**Picking a crystal by electron affinity from films that contain oxygen**

Among 11 films that contain oxygen, I want the one whose electron affinity comes to 3.7 eV within 0.1 eV. The electron affinity is calculated with rev-vdW-DF2 in VASP 6.6.1, candidate by candidate. I did not relax the structures with the method used for these numbers. They were relaxed with r2SCAN first. From earlier calculations I already have the band gap of each candidate:

| candidate | crystal structure | film | band gap (eV) |
|---|---|---|---|
| Ga2O3(0001) | R-3c | 6.7 Å | 3.0 |
| SnSiO4(010) | Cmmm | 16.1 Å | 1.6 |
| Ta2O5(010) | Pmmn | 6.5 Å | 2.0 |
| ZnCdO2(11-20) | P3m1 | 10.1 Å | 0.6 |
| CdGeO3(11-20) | R-3c | 7.9 Å | 1.0 |
| Sc2O3(100) | C2/m | 22.5 Å | 3.8 |
| CaMoO4(001) | I4_1/a | 5.7 Å | 3.6 |
| ZrHfO4(010) | Pc | 15.7 Å | 3.7 |
| GeSnO4(010) | Cmmm | 6.6 Å | 1.4 |
| SiGeO4(001) | P2_1/c | 9.4 Å | 2.7 |
| Zn3SO2(110) | Cmc2_1 | 5.1 Å | 1.9 |

Earlier results for films that contain oxygen show that those with a larger band gap mostly have a smaller electron affinity. I use this to choose the next candidate.

I start with SnSiO4(010): 5.8 eV. Above target, so I go to Sc2O3(100), with a larger band gap of 3.8 eV, and get 3.0 eV. A straight line through the last two results puts the target at a band gap of about 3.2 eV. Of the candidates left, Ga2O3(0001) is nearest (3.0 eV), and it gives 4.2 eV. Taking the last two results as a straight line, the target lies at a band gap near 3.3 eV, so I calculate CaMoO4(001) (3.6 eV) next: 3.9 eV. Too high. I switch to a larger band gap, choosing ZrHfO4(010) at 3.7 eV: 3.7 eV. This crystal meets the target of 3.7 eV, and the search is over.